This section records a search among 13 crystals that contain gallium for one with a band gap of 2.09 eV, within 0.10 eV. Each candidate was calculated in turn with LDA in CP2K 2026.2. I had relaxed the crystal structures with PBEsol before these calculations.

For all candidates, the mean atomic mass was known beforehand. It is listed here.

```
candidate          mean atomic mass (u)
AlGaBi2O6 (R3)                     61.1
YSc2GaN4 (I4/mmm)                  38.1
AlGa6InN8 (P-42m)                  42.0
AlGaO3 (R32)                       28.9
GaInN2 (P3m1)                      53.1
Y3AlGaN5 (Cm)                      43.3
AlGaO3 (C2/m)                      28.9
Sc2AlGa3 (R-3m)                    54.3
ScGaN2 (P-4m2)                     35.7
Al2Ga2InN5 (Cm)                    37.8
Sc2Ga2InN5 (R-3m)                  41.4
Al2GaInBP5 (R3m)                   40.4
AlGa3O6 (Cm)                       33.2
```

I relied on a trend seen in earlier results for crystals that contain gallium: where the mean atomic mass is higher, the band gap mostly falls. My first calculation was for Al2GaInBP5. The result is 0.15 eV. That is too low, so I turned next to a crystal with a lower mean atomic mass: AlGaO3 (R32), whose mean atomic mass is 28.9 u. It gives 3.86 eV. A straight line through the last two results puts the target at a mean atomic mass of about 34.4 u. Of the remaining candidates, AlGa3O6 comes closest (33.2 u), and it gives 2.61 eV. A straight line through the last two results puts the target at a mean atomic mass of about 35.0 u. Of the remaining candidates, ScGaN2 comes nearest, at 35.7 u. It gives 2.06 eV. This crystal is the one I was looking for.